Change in volume per atom of point defects in crystals that contain nitrogen: search for a target value

This search looked among 14 point defects in crystals that contain nitrogen for one with a change in volume per atom of 2.84 %, within 0.20 %, calculating one candidate after another with MACE-MPA-0 in MACE 0.3.16. For each candidate the distance to the site's neighbours was known from earlier calculations, as listed in the following table.

```
candidate  crystal structure                      defect  mean distance to neighbours (Å)
Sc3InN                 Pm-3m   P-doped, cell of 40 atoms                             2.41
YSc4N5                  Immm                      25% Ti                             2.20
Sc3InN4               I4/mmm  Al-doped, cell of 32 atoms                             2.17
Sc4InN5                 R-3m   S-doped, cell of 30 atoms                             2.50
ZrHfTiN3                P3m1   V-doped, cell of 24 atoms                             2.18
Hf5N4                   R-3m   O-doped, cell of 36 atoms                             2.35
ZnSiN2                  R-3m  Al-doped, cell of 28 atoms                             2.13
Sc4AlInN6               C2/m                     16.7% O                             2.30
Y2Sc3N5               I4/mmm                       10% O                             2.33
Ti2AlN              P6_3/mmc                    6.25% Pb                             2.52
AlGaAsN                 P3m1                      25% Zn                             1.99
Ti8CN7                  Cmmm                     14.3% P                             2.26
Hf3CN2                 P-3m1   P-doped, cell of 24 atoms                             2.43
ZrHfNbN3                Imm2   O-doped, cell of 30 atoms                             2.42
```

For point defects in crystals that contain nitrogen, a larger distance to the site's neighbours had mostly gone with a larger change in volume per atom in earlier results, and this was used to decide which candidate to try.

The first candidate was S-doped Sc4InN5, with a change in volume per atom of 3.48 %. This was too high, so a crystal with a smaller distance to the site's neighbours came next: P-doped Hf3CN2, whose distance to the site's neighbours was 2.43 Å. It gave 2.97 %. The crystal sought had been found, after two runs.